This search looks for the thickness of a film with (010) faces that brings the density of states near the Fermi level of FeCoNi (Imm2) to 1.141 states/eV per atom, within 0.002 states/eV per atom, using PBE in SIESTA. Geometries come from an earlier relaxation with PBEsol. The settings open to us are limited to 3.5, 5.3, 7 and 8.8 Å.

First run at 3.5 Å gives 1.518 states/eV per atom. 5.3 Å comes next, because the first run, made at an extreme setting, gave too high a value and left settings on one side only. Result: 1.197 states/eV per atom. The step helped but fell short. Continuing to 7 Å gives 1.140 states/eV per atom. Target reached within the tolerance after three runs, so no further runs are needed.

The runs, in the sequence they were carried out:

| thickness (Å) | DOS within 0.2 eV of the Fermi level (states/eV per atom) |
|---|---|
| 3.5 | 1.518 |
| 5.3 | 1.197 |
| 7 | 1.140 |